## Finding the biaxial strain in the (010) plane that gives Ti2VMoSi4 (Pmm2) a target mean nearest-neighbour distance

For Ti2VMoSi4 (Pmm2), I searched for the biaxial strain in the (010) plane that brings the mean nearest-neighbour distance to 2.570 Å ± 0.001 Å. All runs used PBE in VASP. Only the settings -3, -1.5, 0, +1.5 and +3 % are open to me for calculations.

The first run, at 0 %, gave 2.579 Å. The value is above the target. To find the direction, I tried +3 %, which gave 2.570 Å. The result lies within the tolerance of the target, so no further runs are needed.